# Search among lead-doped crystals by change in volume per atom

Calculations with r2SCAN in VASP 6.6.1, done for one candidate at a time, are used to find which of 10 lead-doped crystals has a change in volume per atom of 7.77 %, within 0.10 %. Listed below is the distance to the site's neighbours for each candidate, as found in earlier calculations.

```
candidate  crystal structure                      defect  mean distance to neighbours (Å)
AlGa5Sb6                P3m1  Pb-doped, cell of 36 atoms                           2.9200
Al4Ni3Pt                Cmmm  Pb-doped, cell of 32 atoms                           2.8422
Sr2SnS4                 Ama2  Pb-doped, cell of 28 atoms                           2.5020
Bi2SbSe3               P-3m1  Pb-doped, cell of 24 atoms                           3.1085
GaBN2                   P3m1  Pb-doped, cell of 48 atoms                           2.1556
AlPO4                 C222_1  Pb-doped, cell of 24 atoms                           2.2106
MoP                  WC type  Pb-doped, cell of 36 atoms                           2.6616
Y5Si3               P6_3/mcm  Pb-doped, cell of 32 atoms                           3.2871
ZrHfTiN3                P3m1  Pb-doped, cell of 24 atoms                           2.4329
Ga2InAs2P               P3m1  Pb-doped, cell of 24 atoms                           2.6918
```

Since earlier results for lead-doped crystals show a smaller change in volume per atom mostly where the distance to the site's neighbours is larger, the candidates are chosen with this in mind.

The first candidate is Pb-doped Y5Si3, with a change in volume per atom of 1.53 %. For Pb-doped AlPO4, chosen for its smaller distance to the site's neighbours of 2.2106 Å after a result that was too low, the calculation gives 7.75 %. With this crystal found, the search is complete after two runs.